Screening crystals that contain aluminium for a chosen band gap

The target is a band gap of 4.377 eV, within 0.080 eV. The candidates are 10 crystals that contain aluminium. Each run uses rMS-RPBEl in VASP on one candidate. The mean nearest-neighbour distance of each candidate is known from earlier calculations. The table lists these values.

| candidate | structure | mean nearest-neighbour distance (Å) |
|---|---|---|
| Al2BP3 | Imm2 | 2.13 |
| TaAlPb2O6 | P4/mmm | 2.10 |
| TiAlCu2 | P4/mmm | 2.58 |
| AlN | wurtzite | 1.90 |
| Al4Ni3Ru | P4/mmm | 2.51 |
| Al2Cu | I4/mcm | 2.53 |
| Zr3Al3Cu2Pt | P-62m | 2.62 |
| Al2Ag2SeS3 | C2 | 2.37 |
| Al4Ni3Ag | P4/mmm | 2.51 |
| Al3AgAs2Se2 | P-4m2 | 2.48 |

For crystals that contain aluminium, earlier results link mean nearest-neighbour distance and band gap. A higher value of one mostly comes with a lower value of the other. The choice of candidates follows this.

The search starts with Al2Ag2SeS3. The result is 2.089 eV.

This is below the target. The next crystal is AlN, whose mean nearest-neighbour distance of 1.90 Å is smaller. It gives 4.379 eV.

The target of 4.377 eV is reached within the tolerance. This crystal is the answer, found after two runs.